Finding the biaxial strain in the (0001) plane that gives Zn3SeS2 (P3m1) a target minimum direct gap

The target is a minimum direct gap of 1.88 eV for Zn3SeS2 (P3m1), with a tolerance of 0.01 eV, and the setting to be varied is the biaxial strain in the (0001) plane. The calculations are done with r2SCAN in VASP. For this question, the available settings are 0, +1.5, +3 and +4.5 %. Runs at any setting in between cannot be made.

The initial run is made at +1.5 % and gives 1.99 eV. This is too high, and a single run does not show which way the setting should move, so a second run is made at +3 %. It gives 1.94 eV.

Drawing a straight line through the last two runs places the target near +4.8 %. The closest setting that can be used is +4.5 %, and there the result is 1.88 eV. This is within the tolerance, and the search ends here after three runs.